Finding the pressure that gives VNi2 (Immm) the desired density

The aim here is to find the pressure at which the density of VNi2 (Immm) reaches 8.54 g/cm³ within 0.01 g/cm³, using PET-OMAD-S calculations in UPET. Runs are available at 0, 1.5, 3 and 4.5 GPa and at no other settings, which means the setting in question can only be one of these.

The search begins at 0 GPa, where the result is 8.49 g/cm³.

It is known that pressure raises the density. With the current value too low, this pointed the search toward 1.5 GPa, and the run there gave 8.54 g/cm³. The result is within the tolerance of the target, which concludes the search.